Among 9 crystals that contain magnesium, we look for a formation energy of -1.5858 eV/atom, within 0.0500 eV/atom, by computing one candidate at a time with PBE+D3(BJ) in VASP 6.6.1.

The table below gives the volume per atom of every candidate from earlier calculations.

```
candidate  structure  volume per atom (Å³)
MgPbI2Br2       Pmm2                39.361
MgSnI2O2        Pmm2                22.174
MgHgI4         P-4m2                39.822
Mg2ZrGeO6       Pmm2                12.873
CaMg2Cl6        C2/m                23.832
MgSiSb2          R3m                30.387
Mg2IBr3         P3m1                28.095
MgSiI2O2        Pmm2                19.009
MgGeI2O2        Pmm2                20.738
```

For crystals that contain magnesium, a larger volume per atom mostly goes with a higher formation energy in earlier results. We use this trend to choose the next candidate.

1. We start with MgGeI2O2 and obtain a formation energy of -1.4011 eV/atom.
2. A smaller volume per atom should lower the result, so we calculate MgSiI2O2, with 19.009 Å³, and find -1.6082 eV/atom.

With this result inside the tolerance, the search identifies this crystal and concludes after two runs.